## Which of the crystals of two elements has the wanted elastic constant C13

The task is to pick from 9 crystals of two elements the one whose elastic constant C13 is 28 GPa, to within 6 GPa. Each candidate in turn is calculated with PBEsol, using the unnamed code.

We already know the volumes per atom from earlier calculations. They are:

| candidate | structure | volume per atom (Å³) |
|---|---|---|
| Lu5Sn3 | P6_3/mcm | 25.373 |
| MgIn | R-3m | 22.964 |
| V2Ga | I4/mmm | 13.454 |
| Al3Sb | I4/mmm | 19.349 |
| MoB2 | P6/mmm | 8.624 |
| Zr3Mo2 | R-3m | 18.969 |
| Ta3Nb2 | I4/mmm | 17.612 |
| VCd3 | I4/mmm | 19.097 |
| AuRu | WC type | 15.171 |

For crystals of two elements, earlier results show that a larger volume per atom mostly goes with a lower elastic constant C13. This guides the choice.

We start with Zr3Mo2, which gives 90 GPa. The value is too high. Next comes MgIn, whose volume per atom is larger, at 22.964 Å³. It gives 35 GPa. The last two results, joined by a straight line, point to a volume per atom of about 23.472 Å³. Nearest among the remaining crystals is Lu5Sn3, with 25.373 Å³. Its result is 31 GPa. This is the crystal we looked for.